## Screening of crystals that contain aluminium for a target Young's modulus

Which of 8 crystals that contain aluminium has a Young's modulus of 94 GPa within 9 GPa? To answer this, candidates were calculated one after another using PBE as implemented in the unnamed plane-wave code. The table below gives the formation energy of each candidate, taken from earlier calculations.

```
candidate                 formation energy (eV/atom)
YAlO3 (cubic perovskite)                       -3.17
LuSc3Al2Ga2O12 (R3)                            -2.90
Al2Ga2AsN3 (R3m)                               -0.52
Al2TeC (R3m)                                    0.03
Sc4AlInN6 (C2/m)                               -1.33
AlGaIn5N7 (R3m)                                -0.09
AlGaIn2AsP3 (Cm)                               -0.35
AlGa2In3As3P3 (P31m)                           -0.28
```

Previous results for crystals that contain aluminium show a general tendency for the Young's modulus to be lower when the formation energy is higher, and candidates were chosen with this in mind.

The calculation for Al2Ga2AsN3, the first candidate, gives 110 GPa. Since the result is too high, a candidate with a higher formation energy was selected, namely AlGaIn2AsP3 (-0.35 eV/atom), which gives 93 GPa. This crystal is therefore the one sought, and the search ends here.